At which biaxial strain in its plane does the mean nearest-neighbour distance of ZrSnSe2S2 (single layer) come to 2.649 Å, within 0.001 Å? Runs with PBE in VASP 6.6.1 were made to find out. The set of settings was fixed in advance at -1.2, 0, +1.2 and +2.4 %, so runs could be made at these values only.

A first run at -1.2 % gave 2.628 Å. The result up to this point was too low, and stretching a crystal usually moves its atoms apart. The search therefore went on with +1.2 %, which gave 2.648 Å. That met the target of 2.649 Å within the tolerance, so the search stopped.